To find the pressure for which the volume per atom of La2ScAlO6 (P4/mmm) equals 11.990 Å³ within 0.010 Å³, we run a series of SevenNet-0 calculations in SevenNet 0.13.0. We can run calculations at 0, 1.5, 3 and 4.5 GPa, and at no other settings.

We start at 0 GPa, which gives 12.296 Å³. It is well established that pressure lowers the volume per atom. With the current value too high, the sensible next choice is 3 GPa, and it yields 12.092 Å³. A linear estimate through the two most recent results points to about 4.5 GPa. At 4.5 GPa, the nearest setting available, we get 11.996 Å³. Since this lies within the tolerance, no further runs are needed.

The table below lists all of these runs in the order in which they were made.

| pressure (GPa) | volume per atom (Å³) |
|---|---|
| 0 | 12.296 |
| 3 | 12.092 |
| 4.5 | 11.996 |